Screening crystals that contain antimony for a target bulk modulus

Task: among 11 crystals that contain antimony, find one with a bulk modulus of 70.58 GPa, within 2.00 GPa. Method: PBEsol. Program: VASP 6.6.1. One candidate per run.

Earlier calculations give the volume per atom of each candidate. The table lists them.

```
candidate,volume per atom (Å³)
AlGa3BiSb3 (Pmm2),29.487
GeSb2Te2Se2 (R-3m),26.020
Li2CuSb (P6_3/mmc),17.648
In4Sb2AsP (Pm),30.597
In4SbAs2P (I-4),28.991
Al4SbP3 (R3m),22.506
Al5SbAs3P (Cm),23.539
AlB4Sb4N (R3m),16.687
Al4SbAsN2 (P-42m),16.619
Al2In4Sb3As3 (P3m1),29.604
V3Sb (Pm-3n),14.470
```

The choice uses a trend seen before in crystals that contain antimony. Crystals of this kind with a larger volume per atom mostly have a lower bulk modulus.

1. The first candidate, AlGa3BiSb3, gives 48.61 GPa.
2. The result is too low. Next is a crystal with a smaller volume per atom: GeSb2Te2Se2, with 26.020 Å³. It gives 56.98 GPa.
3. The last result is too low, so the search moves to a smaller volume per atom. Al5SbAs3P (23.539 Å³) gives 70.20 GPa.

It matches 70.58 GPa within the tolerance. The search ends with this crystal.